# Which of the films that contain gallium has the wanted ionisation energy

This entry searches 12 films that contain gallium for one with an ionisation energy of 5.42 eV, allowing 0.03 eV. I calculate candidates in turn with PBEsol, using VASP. For each candidate, the table below lists the mean nearest-neighbour distance from earlier calculations.

| candidate | crystal structure | film | mean nearest-neighbour distance (Å) |
|---|---|---|---|
| AlGa2P3(11-20) | P3m1 | 7.7 Å | 2.3316 |
| Ga3As2P(10-10) | P6_3mc | 6.8 Å | 2.3655 |
| GaAs(110) | zinc blende | 4.0 Å | 2.3960 |
| GaTlAsP(11-20) | R3m | 6.2 Å | 2.4213 |
| Al2GaAsP2(11-20) | P3m1 | 5.9 Å | 2.3607 |
| Al3Ga2Sb4P(11-20) | R3m | 6.4 Å | 2.5639 |
| Al4GaP5(11-20) | R3m | 7.7 Å | 2.3339 |
| Al3Ga2As2P3(010) | Cm | 5.9 Å | 2.3624 |
| AlGaS3(100) | C2/m | 22.7 Å | 2.2861 |
| AlGa4As3P2(11-20) | R3m | 3.9 Å | 2.3386 |
| GaP(0001) | R-3m | 6.4 Å | 2.2452 |
| GaAlP2(11-20) | R3m | 3.9 Å | 2.2860 |

Earlier results for films that contain gallium show that those with a larger mean nearest-neighbour distance mostly have a lower ionisation energy. This guides the choice of the next candidate.

GaAlP2(11-20) is calculated first and gives 5.81 eV.

That is too high, so the next candidate should have a larger mean nearest-neighbour distance: Ga3As2P(10-10), with 2.3655 Å. It gives 5.00 eV.

The last two results, on a straight line, call for a mean nearest-neighbour distance near 2.3243 Å. AlGa2P3(11-20) comes closest with 2.3316 Å and gives 5.50 eV.

A straight line through the last two results puts the target at a mean nearest-neighbour distance of about 2.3370 Å. Of those left, AlGa4As3P2(11-20) comes nearest (2.3386 Å). It gives 5.44 eV.

The search is complete after four runs, since this crystal is the one that was looked for.